This workflow looks for the share of C replaced by Ge that brings the volume per atom of C (diamond) to 5.51 Å³, allowing a deviation of 0.90 Å³, and answers the question with MACE-MPA-0 calculations in MACE. The available settings are 0, 25, 62.5, 75 and 100 %, and runs at any other setting are not possible.

Starting at 100 %, the workflow obtains 23.38 Å³. With the starting setting at the edge of what is available and its result above the target, the search can only proceed in one direction. It moves to 75 %, where the calculation returns 16.69 Å³. Following a straight line through the previous two runs, the target should lie near 33 %. The nearest setting that can be used is 25 %, and it yields 8.74 Å³. A linear estimate based on the last two runs gives about 5 %, and the run at the nearest available setting, 0 %, results in 5.72 Å³. Since the result falls inside the tolerance, the search is complete after four runs.